For KNa3Ga6 (I4mm), the biaxial strain in the (001) plane is sought at which the density amounts to 3.68 g/cm³, with a tolerance of 0.01 g/cm³. Calculations with PET-MAD-S 1.6 in UPET 0.3.1 serve to find it. The settings open to calculation are restricted to -3, -1.5, 0, +1.5 and +3 %.

The starting point is 0 %, for which 3.62 g/cm³ is found. Because the current result is too low and stretching a crystal usually lowers its density, the search proceeds to −1.5 %. The value found there is 3.69 g/cm³. With this result the target of 3.68 g/cm³ is reached within the tolerance, and the search is ended. The setting at which exactly 3.68 g/cm³ would be reached is estimated by interpolation between the runs as about −1.29 %.